The goal is a density of states near the Fermi level of 0.366 states/eV per atom for YGa2 (P6/mmm), within 0.006 states/eV per atom. We look for the share of Ga replaced by Sn that gives it. The runs use PBE in GPAW. Nothing between the listed points is computed. The available settings are 0, 6.25, 12.5 and 25 %.

First try: 6.25 %. That gives 0.425 states/eV per atom.

The value is above the target. We do not yet know the direction, so the next run is at 25 %. That gives 0.355 states/eV per atom.

We have bracketed it. The target falls between 6.25 % and 25 %. The next run is at 12.5 %, giving 0.385 states/eV per atom.

So no available setting meets the target of 0.366 states/eV per atom. The neighbours 12.5 % and 25 % bracket it. Both results miss the tolerance. The nearer one is 25 %, giving 0.355 states/eV per atom. A linear estimate puts the target at about 20.4 %.